Which of 11 films that contain nickel has a maximum atomic spin moment of 0.83 μB, within 0.10 μB? I calculated the maximum atomic spin moment for one candidate at a time, using PBEsol in SIESTA 5.4.2. Earlier calculations already give the density of states near the Fermi level of every candidate. They are listed below.

| candidate | crystal structure | film | DOS within 0.2 eV of the Fermi level (states/eV per atom) |
|---|---|---|---|
| MnFe2Ni2(110) | – | 8 Å, Mn at the surface | 1.04 |
| Ni3Pd(010) | P2_1/m | 5.4 Å | 1.65 |
| FeCoNi3(100) | – | 7 Å, Co at the surface | 1.38 |
| FeNiPt2(110) | Pmmm | 8.6 Å | 1.07 |
| MnFe2Ni3(110) | Pmmm | 8.1 Å | 0.90 |
| Ni2Pt(010) | P2_1/m | 4.0 Å | 1.89 |
| Ni6CuPt(111) | – | 8 Å, Pt at the surface | 1.61 |
| Co3Ni2Pt(001) | – | 10 Å, Co at the surface | 1.30 |
| FeNi3Pt(100) | – | 7 Å, Pt at the surface | 1.34 |
| MnFeNiPt(11-20) | R3m | 6.7 Å | 1.10 |
| CoNi4(100) | C2/m | 7.1 Å | 1.41 |

In earlier results for films that contain nickel, the maximum atomic spin moment was mostly smaller where the density of states near the Fermi level was higher. I took this as the guide for the search.

I started with MnFeNiPt(11-20). Its maximum atomic spin moment comes out as 4.12 μB.

That is too high, so the next candidate has a higher density of states near the Fermi level: Ni3Pd(010), at 1.65 states/eV per atom. It gives 0.78 μB.

Ni3Pd(010) meets the target with 0.78 μB, after two runs.